We look for a crystal with a volume per atom of 11.88 Å³, give or take 0.40 Å³, among 14 crystals that contain titanium. Each candidate is calculated in turn with r2SCAN in the unnamed code.

Each candidate's mean atomic mass is already available and is shown in the table.

```
candidate  structure  mean atomic mass (u)
HfTiAl4        F-43m                  55.7
TiP2O7          P2_1                  22.2
CaLaTi2O6      Fm-3m                  37.1
TiIn2         I4/mmm                  92.5
ZrHfTi2O8       C2/m                  41.1
TiSiN2O           Cc                  24.0
RbTi2PC         P4mm                  44.8
TiTaSi2         Cmmm                  71.2
LuTiSi        P4/nmm                  83.6
KLaTi2O6        Pmm2                  37.0
Ti2RuC      P6_3/mmc                  52.2
Ti2VC2N         I4mm                  30.8
ZrTi3Ge2        I4mm                  63.3
Ti3MoCN         Imm2                  44.3
```

Earlier results for crystals that contain titanium show that those with a higher mean atomic mass mostly also have a larger volume per atom. We used this to guide the choice of candidates.

First we calculate ZrTi3Ge2 and obtain 17.20 Å³.

The result is above the target. We therefore pick KLaTi2O6, whose mean atomic mass is lower at 37.0 u, and obtain 11.95 Å³.

That matches the target of 11.88 Å³, and the search stops after two runs.